Setting the density of Pb2SeS (Cm) by variation of share of S replaced by Te

The aim was to find the share of S replaced by Te at which the density of Pb2SeS (Cm) reached 7.726 g/cm³, within 0.010 g/cm³. This was determined by calculations with r2SCAN in VASP. No settings other than 0, 33.3, 66.7 and 100 % could be used for the runs.

Starting at 0 %, the calculation gave a value of 7.472 g/cm³. Since the first run already lay at an end of the range and fell below the target, the remaining choices lay on a single side. The search moved to 66.7 %, where the result was 7.596 g/cm³. The change was in the right direction but insufficient, so the setting was moved on to 100 %, which gave 7.720 g/cm³. With 7.720 g/cm³ at 100 %, the target of 7.726 g/cm³ was met. In total, three runs were made.

The runs were made in the order shown in the table below.

| share replaced (%) | density (g/cm³) |
|---|---|
| 0 | 7.472 |
| 66.7 | 7.596 |
| 100 | 7.720 |